Target: a quasiparticle mass enhancement of 2.83 for Co2NiPt (P4/mmm), with a tolerance of 0.01. We vary the biaxial strain in the (001) plane and calculate each case with PBEsol+DMFT in w2dynamics. We used structures already relaxed with PBEsol and did not relax them again. DMFT describes the paramagnet at 600 K. Any run has to use one of -2.4, -1.6, -0.8 and 0 %. Settings in between are not available.

The first run, at 0 %, gives 2.88.

The first run used an end of the available range and gave a value above the target. Only settings on one side remain, so −0.8 % is run next. It gives 2.87.

We moved toward the target but not far enough. The next run, at −1.6 %, gives 2.83.

The result matches 2.83 within the tolerance, which ends the search after three runs.